Among 13 crystals that contain cadmium, we look for one with a formation energy of -2.03 eV/atom within 0.06 eV/atom. PBEsol calculations in VASP handle one candidate after the other.

The table below lists the mean atomic mass of each candidate, which is already known.

```
candidate      structure  mean atomic mass (u)
Cd4TeSe3            P3m1                   102
Cd4Te3Se           P-43m                   114
GaCd3Pt2           Pn-3m                   133
Cd3SnTe4           Pm-3m                   121
CdPb3Te4           Pm-3m                   156
Ba2Ca2CdPd3O8     P4/mmm                    57
MgCdCl4              I-4                    46
MgCdW2O6          Pmn2_1                    60
MgCd3Te2SeS         Pmm2                    91
K5Cd2As3          I4/mmm                    65
Cd2TeSe            I-42d                   108
ZnCd2NiF8           Immm                    42
MgCd5SeS5             Cm                    69
```

The search draws on a trend from earlier results: crystals that contain cadmium with a higher mean atomic mass mostly have a higher formation energy.

The search begins with GaCd3Pt2, which gives -0.23 eV/atom.

That is too high, so the next candidate has a lower mean atomic mass: MgCdCl4, at 46 u. It gives -1.42 eV/atom.

Since the value is too high, we move to a lower mean atomic mass and calculate ZnCd2NiF8 (42 u), which yields -2.04 eV/atom.

This crystal meets the target, and the search ends.